At which biaxial strain in the (001) plane does the minimum direct gap of AlInAsP (Pmm2) reach 0.858 eV, within 0.006 eV? We answer this with calculations using PBE in ABINIT. Runs are available at -1.2, 0, +1.2 and +2.4 % and at no other settings.

Starting at +2.4 %, the calculation returns 0.808 eV. The value from the first run, made at the end of the range, is too low. The remaining settings all lie on one side, so +1.2 % comes next. It yields 0.845 eV. We moved in the right direction, just not far enough. At 0 % we get 0.876 eV. None of the available settings gives a result within the tolerance. The target of 0.858 eV falls between the results for 0 % and +1.2 %, which are neighbours. The closest is +1.2 %, with 0.845 eV. Linear interpolation between the two results suggests the target would be met at about +0.7 %.